Finding a crystal with the wanted formation energy among crystals of space group P6_3/mmc

To find which of 12 crystals of space group P6_3/mmc had a formation energy of −1.425 eV/atom (tolerance 0.040 eV/atom), I calculated the formation energy candidate by candidate using SIESTA with AM05.

Earlier calculations had given the mean nearest-neighbour distance for every candidate, listed below.

| candidate | mean nearest-neighbour distance (Å) |
|---|---|
| Ba3BiN | 2.904 |
| InNi2 | 2.495 |
| LaN | 2.479 |
| Sc2In | 2.965 |
| NbPbS2 | 2.579 |
| CaCuSb | 2.794 |
| VMoN2 | 2.075 |
| Sc2Pb | 2.985 |
| NbP | 2.431 |
| AlN | 1.911 |
| Sc2Al | 2.888 |
| CaCuP | 2.551 |

In earlier results for crystals of space group P6_3/mmc, the formation energy was mostly higher when the mean nearest-neighbour distance was larger, which I used to pick the next candidate.

The search began with Ba3BiN, for which I got −1.017 eV/atom. That was too high, so I took a crystal with a smaller mean nearest-neighbour distance next: NbPbS2, with a mean nearest-neighbour distance of 2.579 Å. It gave −0.969 eV/atom. The step to NbPbS2 led away from the target, against expectation, so the mean nearest-neighbour distance did not tell the whole story. The search continued. Since the value was too high, I went for NbP, with a smaller mean nearest-neighbour distance of 2.431 Å. It came out at −0.577 eV/atom. The step to NbP led away from the target, against expectation, so the mean nearest-neighbour distance did not tell the whole story. The search continued. Since the value was too high, I went for AlN, with a smaller mean nearest-neighbour distance of 1.911 Å. It came out at −1.407 eV/atom. The result was within the tolerance, so the search among the crystals ended here after four runs.